Exercise: the density of Al3SbAsP (P3m1) as a function of the biaxial strain in the (0001) plane

Problem: at which biaxial strain in the (0001) plane does the density of Al3SbAsP (P3m1) reach 3.70 g/cm³, within 0.01 g/cm³? We answer this with LAK calculations in VASP 6.6.1. Calculations are available only at the following settings: -4.5, -3, -1.5 and 0 %.

At 0 %, the first result is 3.44 g/cm³. Recall that stretching a crystal usually lowers its density. The value so far being too low, the next run takes −3 %, and the result is 3.61 g/cm³. The linear estimate from the last two runs is about −4.6 %. Taking the nearest setting, −4.5 %, we find 3.70 g/cm³. That value lies close enough to the target of 3.70 g/cm³, and the search stops after three runs.

The table below lists every run described above, in the order in which it was made.

| strain (%) | density (g/cm³) |
|---|---|
| 0 | 3.44 |
| −3 | 3.61 |
| −4.5 | 3.70 |